At what pressure does Si7Ge3 (R3m) have a density of 3.210 g/cm³, within 0.020 g/cm³? GFN1-xTB runs in tblite 0.8.0 are used to find out. The available settings are 0, 1.5, 3 and 6 GPa, and nothing in between can be run.

Run one: 0 GPa, giving 3.049 g/cm³.

The value so far is too low. Since pressure raises the density, the next setting is 1.5 GPa. It gives 3.103 g/cm³.

The change helped but did not suffice. At 3 GPa, further along, the value is 3.153 g/cm³.

From the last two runs, a linear estimate gives roughly 4.7 GPa. 6 GPa is the nearest setting on offer, and it yields 3.243 g/cm³.

No setting hits the target. 3 GPa and 6 GPa are neighbours, and 3.210 g/cm³ lies between their results, but neither result is within the tolerance. Closest is 6 GPa, with 3.243 g/cm³. A straight line between the two reaches 3.210 g/cm³ at about 4.9 GPa.